# Determination of the pressure that yields a prescribed band gap in Ga3AlAs4 (Amm2)

For Ga3AlAs4 (Amm2), the pressure giving a band gap of 1.13 eV within 0.03 eV is searched for, using G0W0@PBE as implemented in VASP 6.6.1. The crystal structures had previously been relaxed with PBE. The settings considered here are restricted to 0, 2, 4, 6 and 8 GPa.

The first run, at 8 GPa, yields 1.67 eV. Since the result at the outermost setting already exceeded the target, only settings on one side were left. The calculation was then repeated with 4 GPa, which gave 1.56 eV. The last step went in the right direction but not far enough, so 2 GPa is tried next. It gives 1.35 eV. From a straight line through the two most recent results, the target is expected at about −0.1 GPa. The run is made at 0 GPa, the nearest available setting, and gives 1.12 eV. The result is therefore sufficiently close to the target of 1.13 eV, and no further runs were needed.

All runs described above are listed in the table below in the order in which they were performed.

```
pressure (GPa)  band gap (eV)
8                        1.67
4                        1.56
2                        1.35
0                        1.12
```